# Which pressure gives AlCoAg2 (P3m1) the wanted lattice parameter a

The task is to find the pressure that gives AlCoAg2 (P3m1) a lattice parameter a of 2.741 Å within 0.004 Å. Each run is a PBEsol calculation in VASP. The set of possible settings is fixed: 0, 5, 10 and 15 GPa.

The first run, at 5 GPa, gives 2.769 Å.

So far the value is too high. The next setting follows from the fact that pressure usually shortens the lattice parameters, which points to 10 GPa. Its result is 2.742 Å. That result is within the tolerance of the target, which ends the search.